Which of 12 crystals that contain mercury has a minimum direct gap of 2.315 eV, within 0.030 eV? To answer this, we calculate the minimum direct gap of one candidate after another with PBE0@PBE in GPAW. All structures entered the calculations in the form obtained from an earlier relaxation with r2SCAN. The known values of the mean atomic mass for the candidates are given in the following table.

\begin{tabular}{lr}
\hline
candidate & mean atomic mass (u) \\
\hline
HgTe (P3\_221) & 164.1 \\
ZnHgS2 (P3m1) & 82.5 \\
MgHgTe2 (R3m) & 120.0 \\
Ga2HgSe4 (I-4) & 93.7 \\
CsHgAs3O6 (R3) & 59.5 \\
HgSe (P3\_221) & 139.8 \\
K4HgP2 (R-3m) & 59.8 \\
Zn2CdHgS4 (Cm) & 71.5 \\
Cd2HgSeS2 (Imm2) & 94.8 \\
Mg5Hg3SeS7 (P3m1) & 64.2 \\
MgCdHgSe3 (P3m1) & 95.7 \\
Zn7HgTe8 (Pm) & 104.9 \\
\hline
\end{tabular}

Among crystals that contain mercury, a higher mean atomic mass has mostly gone together with a smaller minimum direct gap in earlier results. We use this tendency to choose among the candidates. Starting with Mg5Hg3SeS7, we obtain 2.201 eV. The value lies below the target, which points to a crystal with a lower mean atomic mass. For CsHgAs3O6, with 59.5 u, the result is 3.797 eV. Too high a value calls for a higher mean atomic mass. The next candidate is K4HgP2, at 59.8 u, and it yields 2.335 eV. This meets the requirement, and the search is complete after three runs.